Let us find, among 8 crystals of the CdI2 type, one whose volume per atom is 13.9 Å³ within 0.2 Å³. We calculate the candidates one by one with EAM in LAMMPS 22 Jul 2025. Each candidate's mean atomic mass is known in advance and listed here.

```
candidate  mean atomic mass (u)
W2Mo                        155
Ag2Au                       138
AgW2                        159
Al2Pb                        87
FeCo2                        58
WMo2                        125
Al2Cu                        39
Co2Ni                        59
```

Among crystals of the CdI2 type, a higher mean atomic mass has mostly gone with a larger volume per atom in earlier results, which tells us where to look.

1. Starting with Ag2Au, we get 16.9 Å³.
2. Since the result exceeds the target, the next candidate has a lower mean atomic mass. This is Al2Pb (87 u), which gives 22.7 Å³.
3. The result for Al2Pb moved away from the target, against the rule of thumb. So the mean atomic mass is not all that counts here. Since the result exceeds the target, the next candidate has a lower mean atomic mass. This is Al2Cu (39 u), which gives 13.8 Å³.

That matches the target of 13.9 Å³, so the search ends with this crystal.